The task is to find the biaxial strain in its plane at which ZrSnTeSe3 (single layer) has a maximum zone-centre phonon frequency without LO shift of 242 cm⁻¹, within 1 cm⁻¹, using PBEsol calculations in the unnamed plane-wave code. Runs are possible at -1.5, 0, +1.5 and +3 %, and at no other settings.

Starting at 0 %, the calculation gives 247 cm⁻¹. This lies above the target. A second run at +1.5 % is needed to find the direction, and it gives 242 cm⁻¹. That meets the target within the tolerance, so no further runs are needed.